Selection of a crystal by band gap from crystals that contain indium

Which of 12 crystals that contain indium comes to a band gap of 0.616 eV, within 0.090 eV, was determined through successive PBEsol calculations in FLEUR, one candidate per run. Before the calculations, the structures were relaxed with r2SCAN.

The candidates are listed below together with their known mean atomic masses.

```
candidate	structure	mean atomic mass (u)
LiIn	R-3m	61
InAuS2	R-3m	94
Sc6AlInN8	P2	33
InAuSn	I4/mmm	144
Ti4InSnC2	P-6m2	56
AlInO3	P6_3/mmc	38
Sc2GaIn2N5	R-3m	46
YIn5N6	P-3m1	62
In2Au2Pd	P-3m1	146
In2O3	Ia-3	56
Cs2LiInCl6	R-3m	60
InAlSb2	R3m	96
```

In earlier results for crystals that contain indium, the band gap mostly falls as the mean atomic mass rises, and this relation guided which candidate came next. Starting with InAlSb2, the calculation gives a band gap of 0.310 eV. The value being too low, the search turns to YIn5N6, which has a lower mean atomic mass (62 u). Its calculated value is 0.354 eV. Too low a value calls for a lower mean atomic mass, so Ti4InSnC2, with 56 u, follows and gives 0.000 eV. The outcome for Ti4InSnC2 runs counter to the expected trend, so the mean atomic mass cannot be the sole guide. As the value is below the target, Sc6AlInN8 is chosen next for its lower mean atomic mass of 33 u, and it gives 0.672 eV. Its result meets the target of 0.616 eV within the tolerance, which identifies it as the crystal sought.